The minimum direct gap of crystals of four elements: a targeted search

The target is a minimum direct gap of 4.518 eV, within 0.100 eV, among 12 crystals of four elements. The minimum direct gap is obtained for one candidate at a time from PBEsol calculations in Quantum ESPRESSO. The calculations were performed on structures relaxed beforehand with PBE.

Prior to the search, the mean atomic mass of each candidate is known. These values are given below.

| candidate | mean atomic mass (u) |
|---|---|
| CaZr2PbO6 (P4/mmm) | 52.6 |
| AlGaCu2O4 (P2/m) | 36.0 |
| Ca2ZrSnO6 (P4/mmm) | 38.6 |
| AlGaCu2O4 (P-3m1) | 36.0 |
| CaZnAsI (Pmm2) | 76.8 |
| MgZnCdS3 (P3m1) | 49.7 |
| BaCdSbF (P4/nmm) | 97.6 |
| Na2MgC2O6 (R-3) | 17.3 |
| Al2In4As3P3 (P3m1) | 69.2 |
| YScInN3 (P-3m1) | 48.5 |
| Zn3Cd5SeS7 (R3m) | 66.3 |
| Hf2SiSnO8 (I-4m2) | 52.6 |

Within crystals of four elements, earlier results show a smaller minimum direct gap mostly accompanying a higher mean atomic mass, which guides the selection.

The first candidate is Ca2ZrSnO6, whose minimum direct gap comes out as 2.904 eV. As the value falls short of the target, the next candidate is chosen with a lower mean atomic mass. This is Na2MgC2O6 (17.3 u), which yields 4.489 eV. The result matches the target of 4.518 eV, so this is the crystal that was looked for.